# Mean nearest-neighbour distance of AgGaS2 (I-42d) as a function of biaxial strain in the (001) plane

For AgGaS2 (I-42d), the aim is a mean nearest-neighbour distance of 2.3360 Å within 0.0006 Å, reached by varying the biaxial strain in the (001) plane. The runs use LDA in GPAW 26.7.0. Calculations are available only at the settings -1, 0, +1 and +2 %.

The first run, at +2 %, gives 2.3399 Å. The value obtained so far is too high. Since stretching a crystal usually moves its atoms apart, the next run uses 0 %, which gives 2.3315 Å. A linear estimate from the last two results places the target near +1.1 %. The closest setting available, +1 %, yields 2.3356 Å. This value lies within the tolerance of the target, so the search stops here.